Adjusting pressure to bring TiO2 (I4_1/amd) to a target minimum direct gap

I want the pressure at which TiO2 (I4_1/amd) has a minimum direct gap of 3.968 eV, to within 0.008 eV. The runs are G0W0@PBE calculations in VASP 6.6.1. The structures were relaxed beforehand with PBEsol, not with the method used here. My calculations are restricted to 0, 3, 6, 9 and 12 GPa, so the answer has to come from those runs.

I start at 0 GPa, which gives 3.943 eV. With the first run at an end of the range and its value too low, only settings on one side remain. I tried 6 GPa and got 3.999 eV. Drawing a straight line through the last two results, I expect the target near 2.7 GPa. I run the closest setting, 3 GPa, and get 3.982 eV. Neither 0 GPa nor 3 GPa gets within the tolerance of the target, although 3.968 eV lies between their results and no setting lies between them. I record 3 GPa as closest, at 3.982 eV. By linear interpolation, 3.968 eV would be reached at about 1.9 GPa.